Using r2SCAN in VASP, runs at several settings of pressure are made until the lattice parameter a of Ti3Cu5IrW (Amm2) lies within 0.01 Å of 4.40 Å. The setting must be one of 0, 2, 4, 6 and 8 GPa, as no other runs are possible.

Starting at 6 GPa, the result is 4.35 Å. So far the result is too low, and pressure usually shortens the lattice parameters. This points to 4 GPa as the next setting. It gives 4.36 Å. Right direction, too short a step: 2 GPa is tried next and gives 4.38 Å. A straight line through the last two runs reaches the target at about 0.0 GPa. The nearest available setting is 0 GPa, which gives 4.40 Å. That result is close enough to the target of 4.40 Å, and the search stops after four runs.